**TiO2 (P6_3/mmc): matching a target volume per atom through the share of Ti replaced by Ge**

Our goal was a volume per atom of 21.845 Å³, within 0.200 Å³, for TiO2 (P6_3/mmc). The question was which share of Ti replaced by Ge gave this, and we found out by calculation with MACE-MPA-0 in MACE. We could only run calculations at 0, 25, 50, 75 and 100 %, so we limited the search to these settings.

As a starting point we chose 25 %. The result was 23.924 Å³. The value was above the target, but a single run did not show the direction to move in. We tried 75 % next and got 22.226 Å³. The last step went the right way but not far enough. We moved further, to 100 %, and got 21.357 Å³. The results for 75 % and 100 % lay on either side of the target of 21.845 Å³, but each was outside the tolerance. Because 75 % and 100 % were adjacent settings, the search stopped here. The nearest result came from 75 %, at 22.226 Å³. Interpolating linearly, we found that the target would be met at about 86 %.